Finding the biaxial strain in the (110) plane that gives WO3 (ReO3 type) a target density

The aim is to find the biaxial strain in the (110) plane at which WO3 (ReO3 type) has a density of 6.630 g/cm³, to within 0.009 g/cm³. Calculations use SevenNet-0 in SevenNet. The available settings are -0.75, 0, +0.75 and +1.5 %. No other settings can be run.

At -0.75 %, the first run gives 6.748 g/cm³. The last result is too high, and stretching a crystal usually lowers its density. The next setting is +0.75 %. It yields 6.627 g/cm³. This is within the tolerance, so the search ends. By interpolation, a value of exactly 6.630 g/cm³ corresponds to about +0.713 %.